## A crystal with the chosen band gap among crystals of space group R-3c

This entry searches 13 crystals of space group R-3c for one with a band gap of 7.199 eV, allowing 0.100 eV. I calculate candidates in turn with HSE06@PBE, using GPAW 26.7.0. The crystal structures had been relaxed with PBE before these calculations. The following table gives the known mean atomic mass for every candidate.

```
candidate,mean atomic mass (u)
BaMgC2O6,28.2
Sr3CaPtO6,54.0
Rb4PbCl6,69.3
Sr3ZnPtO6,56.3
LiBiO3,52.8
Cs6Br4O,103.0
Cs6I4O,120.1
NaNO3,17.0
CdSiO3,37.7
CaCO3,20.0
AgNO3,34.0
Y2O3,45.2
Cs6Cl4O,86.8
```

Among crystals of space group R-3c, the mean atomic mass and the band gap have mostly moved in opposite directions in earlier results: where the mean atomic mass is higher, the band gap is usually smaller. The search uses this as a guide. Starting with Y2O3, the band gap is 6.101 eV. That is too low, so the next candidate should have a lower mean atomic mass: CaCO3, with 20.0 u. It gives 7.132 eV. So this is the crystal that fits the target of 7.199 eV. The search ends after two runs.